Calculations with rVV10 in Quantum ESPRESSO, one candidate at a time, look for a band gap of 0.75 eV within 0.10 eV among 12 crystals that contain oxygen. Mean atomic mass, already known, for each candidate:

```
candidate	mean atomic mass (u)
ZnWO4 (P2/c)	52.20
Ti2O3 (R-3c)	28.75
H15C14SO (P-1)	7.46
AlAsO4 (I-4)	27.65
CsO2 (I4/mmm)	54.97
Sn2Sb2O5 (P-3m1)	62.33
Y2Ge2O5 (P-3m1)	44.79
CdSn3O4 (P4mm)	66.57
AuO2 (rutile)	76.32
SnPbO2 (I-4m2)	89.48
PH13C16O2 (P-1)	8.38
BaCaTi2O6 (P4/mmm)	36.91
```

Among crystals that contain oxygen, those with a higher mean atomic mass have mostly had a smaller band gap in earlier results, which guides the search.

AuO2 first. Its band gap comes out as 0.00 eV. Since the target is undershot, the next candidate is CsO2, whose mean atomic mass is lower at 54.97 u, and it returns 0.00 eV. Below the target, so a lower mean atomic mass is tried next. BaCaTi2O6, at 36.91 u, gives 1.80 eV. By a straight line through the last two results, the target lies near a mean atomic mass of 47.45 u. Y2Ge2O5, at 44.79 u, comes nearest and gives 0.76 eV. Close enough to 0.75 eV, so this is the crystal sought.